Target: an ionisation energy of 6.13 eV ± 0.10 eV, sought among 11 sheets that contain magnesium. Each candidate is a separate PBE+D3(BJ) calculation in Quantum ESPRESSO. The table below lists the band gap of each candidate, taken from earlier calculations.

| candidate | form | band gap (eV) |
|---|---|---|
| Mg2SnBr6 | single layer | 2.895 |
| MgPb3I8 | 2 layers | 2.524 |
| Mg2BrCl3 | 2 layers | 5.453 |
| Mg2Br3Cl | single layer | 4.920 |
| MgIn2Se4 | 2 layers | 0.590 |
| Mg2ZnCl6 | 2 layers | 4.742 |
| MgCdCl4 | 2 layers | 4.199 |
| MgAl2H8 | single layer | 4.678 |
| Mg4H2O5 | 2 layers | 2.625 |
| MgH2O2 | 2 layers | 3.332 |
| MgZnCl4 | 4 layers | 4.448 |

Among sheets that contain magnesium, a larger band gap has mostly gone with a higher ionisation energy in earlier results. The search used this as a guide.

Mg2BrCl3 is calculated first and gives 7.84 eV.

The value is above the target, so MgCdCl4 is chosen for its smaller band gap of 4.199 eV. Its result is 7.94 eV.

MgCdCl4 did not follow the expected tendency and moved away from the target, so band gap is only a partial guide. Further candidates follow. To bring the value down, a candidate with a smaller band gap is needed. MgPb3I8, whose band gap is 2.524 eV, gives 6.10 eV.

This crystal meets the target within the tolerance, and the search finished after three runs.